Which of 10 crystals that contain tin has a band gap of 1.903 eV, within 0.060 eV? We calculate the band gap with PBE+D3 in SIESTA, one candidate at a time.

From earlier calculations, we already know the formation energy of each candidate. The table below lists these values.

```
candidate            formation energy (eV/atom)
MgSnP2 (I-42d)                            −0.35
Si2SnO6 (C2)                              −2.34
MgSnO2 (P4mm)                             −1.86
ZnSnO3 (C2/m)                             −1.56
Cs2BaSnBr5Cl (Amm2)                       −2.12
MgSnN2 (R3m)                              −0.44
Mg2Zn4CdSnO8 (P1)                         −1.67
SnC (zinc blende)                          0.82
Sn4Se3S5 (Cm)                             −0.47
SiSnPb2O6 (R-3)                           −1.72
```

When choosing among crystals that contain tin, it helps that a higher formation energy has mostly gone with a smaller band gap in earlier results for such crystals. We let this guide the search.

1. The search opens with ZnSnO3, whose calculated band gap is 0.469 eV.
2. The value lies below the target, so we turn to Si2SnO6, whose formation energy of −2.34 eV/atom is lower. It comes out at 3.072 eV.
3. Joining the last two results with a straight line points to a formation energy of about −1.99 eV/atom. Among the remaining crystals, MgSnO2 is closest with −1.86 eV/atom. It yields 1.433 eV.
4. From a straight line through the previous two results, the target should sit at a formation energy near −2.00 eV/atom. The best match left is Cs2BaSnBr5Cl, whose formation energy is −2.12 eV/atom, and it gives 1.886 eV.

With that, this crystal meets the target of 1.903 eV, and no further candidates need checking.